# Finding the pressure that gives BaSr2Hf4PbO12 (I4/mmm) a target volume per atom

For BaSr2Hf4PbO12 (I4/mmm), I want the pressure that puts the volume per atom at 13.70 Å³, within 0.05 Å³. The runs use PBE in Quantum ESPRESSO 7.5. My calculations cover 0, 5, 10 and 15 GPa and nothing else.

My first run is at 0 GPa and yields 14.48 Å³. The last result was too high. Since pressure lowers the volume per atom, the target lies toward 5 GPa, and that run gave 14.06 Å³. From a straight line through the last two points, the target should lie at about 9.3 GPa. The closest setting I can use is 10 GPa, and it gives 13.70 Å³. With this, the search is done. The result is within the tolerance, and it took three runs.

I collect the runs from this section in the following table, in chronological order.

```
pressure (GPa)	volume per atom (Å³)
0	14.48
5	14.06
10	13.70
```